**Searching crystals of space group F222 for a target density**

Among 9 crystals of space group F222, I search for a density of 7.0 g/cm³ within 0.2 g/cm³, using PBE in Quantum ESPRESSO for one candidate after another. Below, the candidates are listed with their known mean atomic mass.

| candidate | mean atomic mass (u) |
|---|---|
| ZrTiSi4 | 42 |
| TiTaGe4 | 87 |
| Cd2AgAuPb2 | 157 |
| TaSiGe | 94 |
| TiNbGe4 | 72 |
| TaVSi4 | 57 |
| TiVGe4 | 65 |
| TiSiGe | 50 |
| Cd2CuAuPb2 | 150 |

Earlier results for crystals of space group F222 show that those with a higher mean atomic mass mostly have a higher density. I used this to choose among the candidates. My first calculation is for TiTaGe4 and gives 8.8 g/cm³. The result is too high. I move to a lower mean atomic mass and try TaVSi4 (57 u), which gives 6.9 g/cm³. So this crystal is the one I was looking for, found after two runs.